This search looks for the pressure that brings the mean nearest-neighbour distance of Ca3Au8 (Im-3m) to 2.834 Å within 0.002 Å. All runs use PBEsol in GPAW 26.7.0. The available settings were limited to 0, 1.5, 3, 4.5 and 6 GPa.

Starting at 0 GPa, the calculation gives 2.841 Å. It is known that pressure usually brings the atoms closer together. With the current value too high, this points to 1.5 GPa, and the result there is 2.833 Å. That result lies close enough to 2.834 Å, so no further run is needed. Exactly 2.834 Å would, by interpolation between the runs, correspond to about 1.31 GPa.